### Searching crystals that contain niobium for a target formation energy

Using PBE in VASP 6.6.1, we work through 12 crystals that contain niobium, one at a time, in search of a formation energy of −1.90 eV/atom within 0.08 eV/atom. The mean atomic mass of each candidate is already known and appears in the following table.

| candidate | mean atomic mass (u) |
|---|---|
| YMg4NbO8 (I-4) | 29.1 |
| Li2NbSbO6 (P4/mmm) | 32.5 |
| Ta3NbAl4 (I4/mmm) | 93.0 |
| Ta11Nb2Cr6Fe7 (R-3m) | 110.7 |
| TiNbN (Pmn2_1) | 51.6 |
| NbMnAs5 (Pnma) | 74.6 |
| Ta4Nb4As3P5 (Pm) | 92.2 |
| BaNb2Bi2O11 (R-3m) | 57.3 |
| Ti5NbC3N3 (P3m1) | 34.2 |
| TaNbTe8 (P422) | 129.5 |
| K2NbSbO6 (Fm-3m) | 38.9 |
| Nb2WMo3 (P3m1) | 109.6 |

Among crystals that contain niobium, a higher mean atomic mass mostly goes with a higher formation energy, according to earlier results. The search uses this to pick the next candidate.

We calculate TiNbN first and obtain −1.14 eV/atom. The result is too high. A lower mean atomic mass points to Li2NbSbO6, with 32.5 u, and the calculation gives −1.95 eV/atom. With this value within the tolerance, the search has found its crystal after two runs.